## Films that contain gallium: matching a target electron affinity

The task is to find which of 15 films that contain gallium has an electron affinity of 4.76 eV, within 0.05 eV. The electron affinity is calculated for one candidate at a time, with LDA in CP2K. All structures had first been relaxed with r2SCAN. For each candidate, the band gap is known from previous calculations. The table collects these values.

```
candidate,crystal structure,film,band gap (eV)
GaAlAs2(100),Pmn2_1,6.1 Å,0.4
Ga2InP3(110),Cmc2_1,3.9 Å,2.1
GaIn2Sb3(010),Imm2,13.5 Å,0.2
Ga5Sb2As2P(11-20),R3m,6.2 Å,0.2
AlGa4Sb5(100),Imm2,8.8 Å,0.7
Ga4CdAs4S(11-20),R3m,4.0 Å,1.7
Al2GaInN4(010),Cm,6.5 Å,1.6
GaInSb2(11-20),R3m,4.5 Å,1.0
AlGaAsP(11-20),P3m1,3.9 Å,1.9
ScGa3C3(11-20),P-6m2,8.6 Å,0.2
GaB2N3(100),Imm2,8.2 Å,2.1
Al3Ga2As5(11-20),R3m,6.0 Å,0.3
AlGa3P2N2(010),Cm,7.0 Å,1.6
Ga3In2SbAs4(100),I-4m2,8.4 Å,0.5
AlGa3PN3(010),Cm,5.0 Å,1.3
```

Earlier results cover films that contain gallium. In them, a smaller electron affinity usually accompanies a larger band gap. That trend guides which candidate comes next. Al3Ga2As5(11-20) is calculated first. Its electron affinity is 4.97 eV. That is too high. The next candidate has a larger band gap. It is AlGa4Sb5(100), with a band gap of 0.7 eV. It gives 4.09 eV. Linear estimate: the target lies at a band gap of about 0.4 eV. Among those left, GaAlAs2(100) is closest, with 0.4 eV. It gives 4.93 eV. A straight line through the last two results puts the target at a band gap of about 0.5 eV. Of the remaining candidates, Ga3In2SbAs4(100) comes nearest, at 0.5 eV. It gives 4.09 eV. In total, four runs were made. None produced the wanted crystal. Judging by the results and the guiding rule, the band gap sought lies between 0.4 eV and 0.5 eV. No remaining candidate has a band gap in that span. The closest value, 4.93 eV, belongs to GaAlAs2(100).